The question is at which pressure the density of NaNO3 (R-3c) reaches 2.45 g/cm³, within 0.02 g/cm³, and PBEsol calculations in VASP 6.6.1 are used to find it. The choice is restricted to 0, 2.5, 5 and 7.5 GPa, since those are the only settings at which runs can be made.

Starting at 0 GPa, the calculation yields 2.27 g/cm³.

At this point the result is too low. We know that pressure raises the density, so the search moves to 5 GPa, and that run gives 2.59 g/cm³.

A straight line through the last two runs reaches the target at about 2.8 GPa. The nearest available setting is 2.5 GPa, which gives 2.45 g/cm³.

That meets the target within the tolerance, so we can stop here.